We looked for the pressure at which the density of GaSe (P6_3/mmc) comes to 5.01 g/cm³, give or take 0.01 g/cm³. All runs were done with PBE+D3(BJ) in GPAW 26.7.0. Keep in mind that results exist only at 0, 0.5, 1 and 1.5 GPa.

The first run, at 1 GPa, gives 5.16 g/cm³. So far the result is too high. We know that pressure raises the density, so the search moves to 0 GPa. That run gives 5.01 g/cm³. It is within the tolerance, so the search is done after two runs.